Among 14 crystals of space group Pmn2_1, we look for a minimum direct gap of 6.9 eV, give or take 0.1 eV. The candidates are calculated one after another using r2SCAN in VASP. The table below lists the mean nearest-neighbour distance for every candidate, taken from earlier calculations.

```
candidate,mean nearest-neighbour distance (Å)
Ga2AsP,2.3800
CdSeO4,1.7527
YTi2AuO6,1.9497
ZrSiO4,1.8592
Cu2HgSiTe4,2.5857
RuSbAs,2.5277
GaInP2,2.4022
ZnCu2GeSe2S2,2.3021
CdHgS2,2.5532
YTi2AgO6,1.9933
YTi2CuO6,1.9303
Ag3PS4,2.2285
HfSnO4,2.0672
AlHO2,1.3565
```

Among crystals of space group Pmn2_1, a larger mean nearest-neighbour distance has mostly gone with a smaller minimum direct gap in earlier results, which helps us decide what to try.

We start with RuSbAs, whose minimum direct gap comes out as 0.6 eV.

We need to go up, so we try a smaller mean nearest-neighbour distance: AlHO2 at 1.3565 Å, which gives 6.9 eV.

That meets the target of 6.9 eV, and this crystal is the one we were after.